Volume per atom of TiSi2 (Fddd) as a function of biaxial strain in the (001) plane

The task is to find the biaxial strain in the (001) plane at which the volume per atom of TiSi2 (Fddd) reaches 14.517 Å³, within 0.030 Å³. PBE calculations in VASP provide the answer. The setup permits calculations at 0, +0.75, +1.5 and +2.25 % and at no other settings.

We start at 0 % and obtain 14.161 Å³. The current result is too low, and stretching a crystal usually gives it more volume. The search therefore tries +0.75 % next and obtains 14.341 Å³.

The linear estimate from the last two runs puts the target near +1.48 %. We run the closest setting, +1.5 %, and get 14.520 Å³. This lies within the tolerance around the target of 14.517 Å³, so the search stops after three runs.